For AlGa3O6 (Cm), the change in volume per atom is to be brought to -3.4 %, within 0.2 %, by varying the pressure. Calculations with SevenNet-l3i5 in SevenNet 0.13.0 supply the values. The accessible settings are limited to 3, 6, 9 and 12 GPa.

Run one is made at 3 GPa and gives -1.8 %. A value too high at the extreme setting leaves settings on one side only. Of these, 9 GPa comes next. Its result is -4.9 %. By a linear estimate from the two most recent runs, the target lies at about 6.1 GPa. At 6 GPa, the nearest available setting, the result is -3.4 %. The result of -3.4 % at 6 GPa lies within the tolerance. The search ends after three runs.